The question is at which share of Ta replaced by V the formation energy of Ta2NbN3 (P-62m) reaches -1.13 eV/atom, to within 0.01 eV/atom. Calculations with UPET at the PET-OMat-S level are used to answer it. Calculations are, however, available only at 0, 25, 50, 75 and 100 %, so the answer must be drawn from these settings alone.

At 75 %, the calculation yields -1.06 eV/atom. This is too high, and a single run does not show in which direction to proceed, so a second run is made at 50 %. It gives -1.07 eV/atom. Continuing in the same direction to 0 %, one obtains -1.15 eV/atom. As the target is bracketed by 0 % and 50 %, the next point is taken at 25 %, within that interval, giving -1.13 eV/atom. This falls within the tolerance, and the search concludes after four runs.